For Ba2TiTaO6 (P4/mmm), the question is what shear strain between [100] and [001] gives a mean nearest-neighbour distance of 2.161 Å, within 0.001 Å. Runs at different settings were calculated in the unnamed plane-wave code with r2SCAN. No settings other than 0, +1.12, +2.25 and +3.38 % can be used in the calculations.

The first run, at 0 %, gives 2.170 Å. Since the first result was too high and it came from the setting at the very end of the range, the search had to move in the only direction left. This led to +1.12 %, which gave 2.167 Å. The last two results suggest, using a straight line, that the target lies at about +3.4 %. The run at +3.38 %, the nearest available setting, gives 2.161 Å. Since this lies within the tolerance, no further runs are needed.